Aim: find the biaxial strain in the (0001) plane at which CdSnO3 (R-3) has a volume per atom of 13.363 Å³, within 0.010 Å³. Method: MACE-MPA-0, run in MACE. Runs are possible only at -1.5, -1, -0.5 and 0 %.

A first run is made at 0 %. It gives 13.526 Å³.

The value so far is too high. Since stretching a crystal usually gives it more volume, the next setting is -1 %, on the side this points to. It gives 13.388 Å³.

That moved towards the target without reaching it, so the next run goes further, to -1.5 %. It gives 13.319 Å³.

No setting meets the tolerance. The target of 13.363 Å³ lies between the results for -1.5 % and -1 %, which are neighbouring settings, but neither is close enough. The nearer is -1 %, at 13.388 Å³. A straight line between the two results reaches 13.363 Å³ at about -1.18 %.